Which of 8 crystals of space group P4_2/nmc has a minimum direct gap of 2.932 eV, within 0.070 eV? To find out, I calculated the minimum direct gap of the candidates one at a time with r2SCAN+D3(BJ) in GPAW 26.7.0.

The table below lists the mean nearest-neighbour distance of each candidate, as known from earlier calculations.

```
candidate,mean nearest-neighbour distance (Å)
ZrSe2,2.67
HgBr2,2.66
CdCl2,2.52
GeS2,2.24
HgI2,2.84
ZnI2,2.62
ZnCl2,2.27
SiS2,2.15
```

To choose the next candidate, I relied on earlier results for crystals of space group P4_2/nmc: those with a larger mean nearest-neighbour distance mostly show a smaller minimum direct gap.

Starting with CdCl2, I obtained a minimum direct gap of 3.397 eV.

To bring the value down, the next crystal needed a larger mean nearest-neighbour distance. I took HgBr2, with 2.66 Å, and the result was 1.755 eV.

A straight line through the last two results puts the target at a mean nearest-neighbour distance of about 2.56 Å. Of the candidates left, ZnI2 comes nearest, at 2.62 Å, and it gave 2.910 eV.

This is the crystal I was looking for, so the search ends here.